### Search over biaxial strain in the (0001) plane for a target band gap of MgMoN2 (P6_3/mmc)

Target: band gap of MgMoN2 (P6_3/mmc) equal to 1.372 eV, within 0.040 eV. The biaxial strain in the (0001) plane needed is found from PBE0@PBE calculations in GPAW. Geometries: relaxed earlier with PBEsol. Runs are possible only at the following settings: -1.5, 0, +1.5 and +3 %.

At 0 %, 1.960 eV is obtained. This is too high. The direction is not known from one run, so a second run is made at +3 %. It gives 1.384 eV. This is within the tolerance, and the search ends.